At which pressure does Mg2PbSbBr3 (P4/mmm) have a lattice parameter a of 5.7263 Å, to within 0.0030 Å? Calculations with LDA in VASP are used to answer this. At present, the calculations can be carried out at 0, 0.5, 1 and 2 GPa only.

Starting at 0 GPa, the calculation gives 5.7620 Å.

So far the result is too high. It is known that pressure usually shortens the lattice parameters. Following this, the search moves to 1 GPa and obtains 5.7276 Å.

Here the result falls within the tolerance around the target 5.7263 Å, and the search ends.